### The biaxial strain in the (0001) plane that brings TaMoSe2S2 (P3m1) to a chosen mean nearest-neighbour distance

The mean nearest-neighbour distance of TaMoSe2S2 (P3m1) should come to 2.499 Å, within 0.002 Å. The question is which biaxial strain in the (0001) plane achieves this, and PBE+D3(BJ) calculations in GPAW settle it. Runs were possible at a fixed set of values, namely -1.5, 0, +1.5 and +3 %.

The first run, at 0 %, gives 2.489 Å. The value stands too low at this point. Because stretching a crystal usually moves its atoms apart, the right move is clear. The search goes to +1.5 %. There it finds 2.500 Å.

This meets the target closely enough, and the search ends. Interpolation between the runs suggests that +1.36 % would give exactly 2.499 Å.